Finding a crystal with the wanted effective electron mass among crystals of space group P31m that contain nitrogen

The question: which of 8 crystals of space group P31m that contain nitrogen has an effective electron mass of 0.21 mₑ, within 0.02 mₑ? We calculate the effective electron mass with LDA in CP2K 2026.2, one candidate at a time. Here is the band gap for each candidate, taken from earlier calculations.

| candidate | band gap (eV) |
|---|---|
| Al5GaN6 | 4.081 |
| Al2GaB3N6 | 3.996 |
| ScAl5N6 | 3.840 |
| AlGa5N6 | 2.372 |
| Al2InB3N6 | 3.209 |
| Al6As3P2N | 0.818 |
| Sc5AlN6 | 0.508 |
| Al3GaIn2N6 | 1.650 |

Earlier results for crystals of space group P31m that contain nitrogen show that those with a larger band gap mostly have a larger effective electron mass. We use this to guide the choice.

First up is Al2GaB3N6, with an effective electron mass of 0.69 mₑ.

Too high, so we move to a smaller band gap and try Al3GaIn2N6 (1.650 eV), which gives 0.20 mₑ.

This is the crystal we were looking for, found after two runs.